Matching a wanted density within crystals of the Cu3Au type

Which of 11 crystals of the Cu3Au type has a density of 17.78 g/cm³, within 0.50 g/cm³? We calculate the density one candidate at a time with LAK in VASP. We start from the mean atomic mass of each candidate, already available and shown below.

```
candidate  mean atomic mass (u)
TiZn3                        61
AlPt3                       153
TaRh3                       122
Al3Pb                        72
InPt3                       175
AgPt3                       173
FeCo3                        58
HfIr3                       189
GaPt3                       164
PtRu3                       125
ZnAl3                        37
```

For crystals of the Cu3Au type, earlier results link a higher mean atomic mass to a higher density in most cases. Candidates are picked with this in mind. The first candidate is FeCo3, and its density comes out as 8.20 g/cm³. The result falls short of the target. We move to a higher mean atomic mass and take AlPt3 (153 u), which yields 16.79 g/cm³. Linear estimate from the last two results: a mean atomic mass of about 164 u. The nearest remaining candidate, GaPt3 at 164 u, gives 17.53 g/cm³. With this, the crystal that was looked for is found.